The aim is to find, among 11 crystals of space group P2_1/c that contain oxygen, a crystal whose effective electron mass is 1.309 mₑ to within 0.040 mₑ. Candidates are calculated one after another using PBE in CP2K. The geometries were not optimised in these runs but taken from relaxations performed with PBEsol.

The table below lists the band gap of each candidate, taken from previous calculations.

| candidate | band gap (eV) |
|---|---|
| TaNO | 1.97 |
| La2YScO6 | 4.51 |
| SrMgO4 | 2.75 |
| SrSc2ZrO6 | 3.06 |
| HgPtO2 | 0.40 |
| PbS2O5 | 3.63 |
| YScAl2O6 | 3.31 |
| CaSc2ZrO6 | 3.28 |
| BaSc2ZrO6 | 3.26 |
| WO3 | 1.39 |
| YScGa2O6 | 2.33 |

For crystals of space group P2_1/c that contain oxygen, previous results indicate that the effective electron mass is mostly larger where the band gap is larger. The choice of candidates is guided accordingly.

1. For the first candidate, CaSc2ZrO6, the effective electron mass comes out as 1.406 mₑ.
2. The value lies above the target. Moving to a smaller band gap, the next choice is SrSc2ZrO6 (band gap: 3.06 eV), with the result 1.270 mₑ.

This crystal therefore meets the requirement, and the search concludes after two runs.